Here is how I searched the 15 crystals of two elements for one with a volume per atom of 16.1 Å³, to within 0.9 Å³. Each volume per atom was calculated separately with PBE in the unnamed plane-wave code. The table below lists the mean atomic mass of each candidate, which was already known.

```
candidate,structure,mean atomic mass (u)
ScBi,zinc blende,126.97
Bi3S2,R-3m,138.21
Pd4B,P4/mmm,87.30
TiB4,P-43m,18.22
Li2Ru,Pn-3m,38.32
Ta2Si3,C2/m,89.23
Hf3H2,P-3m1,107.50
BeSi,P4/mmm,18.55
Si2Sn5,P4/mmm,92.82
SiGe3,R-3m,61.49
In3Cu,Im-3m,102.00
MoN2,P4/mbm,41.32
Ge3Se,I4/mmm,74.22
NaY,rock salt,55.95
Na2N,I4/mcm,20.00
```

Earlier results for crystals of two elements show that those with a higher mean atomic mass mostly have a larger volume per atom, and I used this to guide the choice.

The search began with ScBi, at 38.3 Å³. This was too high, which called for a lower mean atomic mass. I chose Li2Ru at 38.32 u, and the result was 26.6 Å³. Since the result was above the target, I moved to TiB4, with a lower mean atomic mass of 18.22 u, and got 10.5 Å³. A linear estimate from the last two results gives a mean atomic mass of roughly 25.21 u, so I took Na2N, the nearest of those left at 20.00 u, and got 16.3 Å³. That makes this crystal the one being looked for, and the search stops here.